# AlB2N3 (P6_3/mmc): finding the pressure that gives the wanted lattice parameter a

The task is to find the pressure that brings the lattice parameter a of AlB2N3 (P6_3/mmc) to 2.758 Å, within 0.001 Å. Calculations with PBE+D3(BJ) in VASP answer it. We restrict the search to 0, 1.5, 3 and 6 GPa, since the setup allows runs at these settings only.

Our first run uses 0 GPa and returns 2.763 Å. The last run leaves the value too high. It is known that pressure usually shortens the lattice parameters. Accordingly, the next run takes 3 GPa, giving 2.753 Å. By a linear estimate, the target lies at about 1.5 GPa. The run at 1.5 GPa, the nearest available setting, gives 2.757 Å. This falls within the tolerance, which completes the search in three runs.